The aim was to find, among 8 crystals of space group P-6m2 that contain arsenic, a crystal whose elastic constant C11 equals 156.7 GPa to within 6.0 GPa. Each candidate was calculated in turn using PET-OMat-S in UPET 0.3.1.

For reference, the previously calculated volume per atom of each candidate is given in the table.

```
candidate  volume per atom (Å³)
Ni2SbAs                  16.046
Cs6AsP                   49.890
Lu2AlAs3                 22.231
Ni2AsP                   13.434
Rb6AsP                   43.718
Mg4As2Te                 30.443
Mn2AlAs3                 17.023
K6AsP                    37.449
```

Earlier data for crystals of space group P-6m2 that contain arsenic suggest that the volume per atom and the elastic constant C11 vary in opposite directions: where the volume per atom is larger, the elastic constant C11 is mostly lower. The choice of candidates followed this pattern.

We began with Cs6AsP, for which the elastic constant C11 was calculated to be 12.6 GPa. With the result below the target, the search moved to Lu2AlAs3, whose volume per atom is smaller at 22.231 Å³, and obtained 120.5 GPa. The result lies below the target. The next candidate, Ni2SbAs, has a smaller volume per atom (16.046 Å³) and gave 158.5 GPa. This crystal thus satisfies the target of 156.7 GPa and concludes the search.